# Picking a crystal with a given effective electron mass from crystals of three elements

Which of these 8 crystals of three elements reaches an effective electron mass of 0.39 mₑ (within 0.01 mₑ)? We check one candidate after another with GAM calculations in VASP. Earlier calculations give the band gap for each candidate:

```json
[
  {"candidate": "SrCa2Se3 (P-3m1)", "band gap (eV)": 2.3},
  {"candidate": "AlIn4P5 (I-4m2)", "band gap (eV)": 1.4},
  {"candidate": "SrCa2Te3 (P-3m1)", "band gap (eV)": 1.8},
  {"candidate": "SrCa2S3 (P-3m1)", "band gap (eV)": 2.7},
  {"candidate": "MgPbP2 (I-42d)", "band gap (eV)": 0.7},
  {"candidate": "GaIn6P7 (R3)", "band gap (eV)": 1.1},
  {"candidate": "Al5Sb3P2 (R3m)", "band gap (eV)": 0.3},
  {"candidate": "Ga2SiS (I-42d)", "band gap (eV)": 1.4}
]
```

In earlier results for crystals of three elements, the crystals with a larger effective electron mass were mostly the ones with a larger band gap, so we use the band gap to guide the search. Our first calculation is for Ga2SiS. The result is 0.12 mₑ. That is too low. The next candidate, SrCa2S3, has a larger band gap (2.7 eV) and gives 0.47 mₑ. From the last two results, a straight line suggests a band gap of about 2.4 eV. Among the remaining crystals, SrCa2Se3 with 2.3 eV is closest. It gives 0.43 mₑ. Drawing a straight line through the last two points, the target should be near a band gap of 1.9 eV. We take SrCa2Te3 (1.8 eV), the nearest one left, and get 0.40 mₑ. So this crystal matches within the tolerance, and the search stops here.